Which of 10 crystals that contain sulfur has a density of states near the Fermi level of 0.27 states/eV per atom, within 0.02 states/eV per atom? This is found by calculations with LDA in CP2K, one candidate at a time.

For each candidate, mean nearest-neighbour distance has already been calculated. The results are given in the table.

```
candidate,structure,mean nearest-neighbour distance (Å)
YS,rock salt,2.701
NaMoS3,cubic perovskite,2.524
GaInS2,P4/mmm,2.679
HgS,P3_121,2.647
Cd2SnSeS2,Imm2,2.733
Cd2SeS,R-3m,2.729
CdCu3S4,P4mm,2.313
MgSn3S4,Pm-3m,2.798
Fe2SeS,P4mm,2.160
SnSO,P4/nmm,2.375
```

The choice is guided by earlier results for crystals that contain sulfur. In these, a larger mean nearest-neighbour distance mostly went with a lower density of states near the Fermi level.

A first calculation is made for GaInS2. It gives 0.35 states/eV per atom.

This is too high. So a crystal with a larger mean nearest-neighbour distance is taken next: MgSn3S4, with 2.798 Å. It gives 0.10 states/eV per atom.

The target is placed at a mean nearest-neighbour distance of about 2.717 Å by a straight line. The nearest candidate left is Cd2SeS, with 2.729 Å. It gives 0.27 states/eV per atom.

The target of 0.27 states/eV per atom is met by this crystal. The search stops here.